Among 9 crystals of space group P4mm, we look for a formation energy of -2.64 eV/atom. A deviation of up to 0.09 eV/atom is accepted. Candidates are calculated one by one with MACE-MPA-0, using MACE. The table lists the mean nearest-neighbour distance for each candidate. These values come from earlier calculations.

| candidate | mean nearest-neighbour distance (Å) |
|---|---|
| TaNb2SbO10 | 1.922 |
| CsNbO3 | 2.156 |
| Na2TaNbO6 | 2.064 |
| LiLaAg4Ge4 | 2.720 |
| Mg2Zn2Te2SeS | 2.607 |
| SnPbO3 | 2.161 |
| WSiGe | 2.624 |
| TiTaNbCo9 | 2.560 |
| BaSrPb2O6 | 2.289 |

Earlier results for crystals of space group P4mm give a useful rule. A larger mean nearest-neighbour distance mostly comes with a higher formation energy. So the mean nearest-neighbour distance guides the choice.

We start with CsNbO3. The result is -2.52 eV/atom. Too high. We move to a smaller mean nearest-neighbour distance and pick Na2TaNbO6, whose mean nearest-neighbour distance is 2.064 Å. This gives -2.68 eV/atom. So this is the crystal we were looking for.